Which share of As replaced by P gives InAs (zinc blende) the wanted lattice parameter a

Using Quantum ESPRESSO with PBEsol, we vary the share of As replaced by P for InAs (zinc blende) until its lattice parameter a comes to 6.0860 Å, within 0.0100 Å. Runs are possible only at 0, 25, 50, 75 and 100 %, so the answer is limited to these settings.

The first run, at 25 %, gives 6.0370 Å. The result falls short of the target. To find the direction, we run at 0 % and obtain 6.0902 Å. The result is close enough to 6.0860 Å, and no further runs are needed. Between the calculated points, 6.0860 Å itself would fall at roughly 2.0 %.